Here it is shown how one of 10 films that contain antimony can be found with an ionisation energy within 0.030 eV of 5.096 eV. Each calculation is made with rSCAN in VASP and covers a single candidate. The structures were not relaxed in these calculations. They had already been relaxed with PBE. The table below gives the band gap for each candidate, as obtained in earlier calculations.

```
candidate           crystal structure                     film  band gap (eV)
Al3SbAs2(100)                   I-4m2                    8.3 Å           1.06
In6BiSb3As2(11-20)                  –   7 Å, As at the surface           0.53
BiSb(11-20)                       R3m                   11.2 Å           0.25
Sb2Te2Se(010)                      Pm                   10.5 Å           0.35
GaSb(110)                 zinc blende                   13.2 Å           0.59
In2BiSb(11-20)                      –   7 Å, Bi at the surface           0.37
AlSb(110)                 zinc blende                   19.8 Å           0.90
Li2NbSbO6(11-20)                  R-3                   10.4 Å           2.49
GaAgSbCl(11-20)                   R3m                    8.7 Å           1.70
Al5Sb2As3(110)                      –  10 Å, Sb at the surface           0.53
```

Earlier results for films that contain antimony show that those with a larger band gap mostly have a higher ionisation energy. This is used to guide the choice of the next candidate. First, In2BiSb(11-20) is calculated, and a value of 4.612 eV is found. The value is too low. The next candidate is therefore AlSb(110), whose band gap of 0.90 eV is larger, and 5.104 eV is found for it. Since the result is close enough to the target, 5.096 eV, this crystal is taken as the answer.